# Selection among crystals that contain lead by formation energy

Calculations with PBEsol in VASP, performed for one candidate at a time, were used to find which of 14 crystals that contain lead has a formation energy of -0.68 eV/atom, within 0.10 eV/atom.

Known values of the mean atomic mass for all candidates are given in the following table.

| candidate | structure | mean atomic mass (u) |
|---|---|---|
| GeSn2Pb | P-4m2 | 129.3 |
| CdGePbSe4 | I-4 | 101.2 |
| CsPbBrCl2 | P4/mmm | 98.2 |
| GePb2C2 | R3m | 102.2 |
| SnPb2SeS2 | Imm2 | 112.7 |
| Ca2Pb2BiSbS | I4mm | 122.5 |
| CdFePb2O4 | Pmmm | 80.8 |
| Ba2TiPbO6 | P4mm | 62.6 |
| ZrNbPb2O6 | P4/mmm | 69.5 |
| YCu2Pb | Heusler | 105.8 |
| Cr2SnPbO8 | Immm | 46.5 |
| Y2MnCoPb2 | P-4m2 | 117.7 |
| Zn2Pb2Te2SeS | P3m1 | 113.9 |
| Mg5PbS6 | P3m1 | 43.4 |

The choice of the next candidate was based on earlier results for crystals that contain lead, in which a higher mean atomic mass mostly accompanies a higher formation energy.

1. We began with CsPbBrCl2, whose formation energy comes out as -1.49 eV/atom.
2. Next, Ca2Pb2BiSbS was chosen for its higher mean atomic mass of 122.5 u, since the previous value was too low. It yields -0.64 eV/atom.

This crystal is therefore the one sought, and the search ended after two runs.